## Adjusting the density of Ti4CN3 (Cmmm) by biaxial strain in the (001) plane

We want to find the biaxial strain in the (001) plane at which the density of Ti4CN3 (Cmmm) comes to 5.619 g/cm³, to within 0.020 g/cm³, and use LDA calculations in CP2K for this purpose. Runs exist for -2, -1, 0, +1 and +2 % and for no other settings, so the question has to be answered on this grid.

At 0 %, the starting point, the result is 5.531 g/cm³. Our current result is too low. We know from physics that stretching a crystal usually lowers its density. This points to −1 % as the next setting, and the calculation gives 5.609 g/cm³. This is within the tolerance of the target, so the search ends here.